Our question concerns NiWMo2 (Cmm2): for which strain along [100] under uniaxial stress is its uniaxial stress equal to 2.90 GPa, within a tolerance of 0.30 GPa? We answer it by calculation, using GPAW 26.7.0 with PBEsol. The calculations can be carried out only at the following settings: -1.6, -0.8, +0.8 and +1.6 %.

We begin at −0.8 % and obtain −1.61 GPa. The current value is too low. From physics we expect the following: more stretching needs more tensile stress. Following this, we continue with +0.8 % and obtain 1.51 GPa. If we draw a straight line through the last two runs, it meets the target at roughly +1.51 %. We therefore take the nearest available setting, +1.6 %, and obtain 2.92 GPa. This meets the target of 2.90 GPa: at +1.6 %, the value is 2.92 GPa. In total, three runs were needed.

To close this part, the runs are shown once more in a single table, in the order in which they were done.

```
strain (%)  uniaxial stress (GPa)
−0.8                        −1.61
0.8                          1.51
1.6                          2.92
```